For 8 crystals that contain sodium, the task is to find one whose density equals 3.05 g/cm³ within 0.08 g/cm³, by calculating the density of single candidates in ABINIT with PW91.

The mean atomic mass is known for all candidates, as shown in the table.

```
candidate	mean atomic mass (u)
Na3LiH4 (Pm-3m)	9.99
NaCuCl2 (P4/mmm)	39.36
Na3SI (Pm-3m)	45.59
NaH (rock salt)	12.00
NaLiH2 (P4/mmm)	7.99
Na3SI (R3m)	45.59
NaLi3H4 (Pm-3m)	5.98
Na6BiP (R-3m)	47.24
```

The choice of candidates is guided by earlier results for crystals that contain sodium, in which a higher mean atomic mass mostly goes with a higher density. Na3SI (R3m) was calculated first and yielded 2.50 g/cm³. As the last result is too low, Na6BiP, with a higher mean atomic mass (47.24 u), was calculated next and gave 3.08 g/cm³. This is within the tolerance of the target, so this crystal is the one sought, and the search was ended after two runs.